For YGaN2 (P3m1), the minimum direct gap depends on the biaxial strain in the (11-20) plane. Runs with HSE06@PBE in GPAW 26.7.0 find the biaxial strain in the (11-20) plane that gives 2.205 eV, within 0.008 eV. These calculations start from structures relaxed with another method, PBEsol. Runs are possible only at -2.25, -1.5, -0.75 and 0 %.

Start at -1.5 %. The run gives 2.146 eV. Below the target. One point gives no direction. Second run at -2.25 %: 2.082 eV. A straight line through the last two runs reaches the target at about -0.81 %. The nearest available setting is -0.75 %. It gives 2.201 eV. This is close enough. The search stops.